The goal is the biaxial strain in the (0001) plane at which Sc2GaInSe6 (R3) has a minimum direct gap of 0.454 eV, to within 0.006 eV. Runs use rVV10 in VASP. All calculations start from structures relaxed with PBEsol. Runs are restricted to -2, -1, 0, +1 and +2 %, and no other settings can be requested.

At 0 %, the calculation gives 0.419 eV. The result lies below the target. To find the direction, a second run at +1 % follows, giving 0.455 eV. This meets the target of 0.454 eV within tolerance, and the search ends after two runs in total.